Screening crystals that contain magnesium for a given effective hole mass

Which of 9 crystals that contain magnesium has an effective hole mass of 0.26 mₑ, within 0.06 mₑ? The effective hole mass is calculated for one candidate at a time with r2SCAN in GPAW.

Previous calculations supply the following values of band gap:

| candidate | band gap (eV) |
|---|---|
| MgZnCd2O4 (Cmc2_1) | 0.997 |
| MgZnCdHgTe4 (Aem2) | 1.181 |
| MgZn7O8 (Cm) | 1.540 |
| MgCdB4H16 (Cmm2) | 5.077 |
| Mg2ZnCd5O8 (Pm) | 0.623 |
| SrMgBr4 (P4/mmm) | 2.678 |
| MgTiO3 (Cm) | 2.989 |
| MgSnPbS3 (P3m1) | 0.340 |
| MgSiO3 (R3c) | 6.528 |

Previous work on crystals that contain magnesium shows that their band gaps and effective hole masses mostly increase together, which guides the selection.

1. Starting with MgCdB4H16, we obtain an effective hole mass of 1.81 mₑ.
2. To lower the result, we choose MgSnPbS3, whose band gap of 0.340 eV is smaller. The calculation gives 0.24 mₑ.

Its value matches the target of 0.26 mₑ within the tolerance, so this is the crystal the search looked for.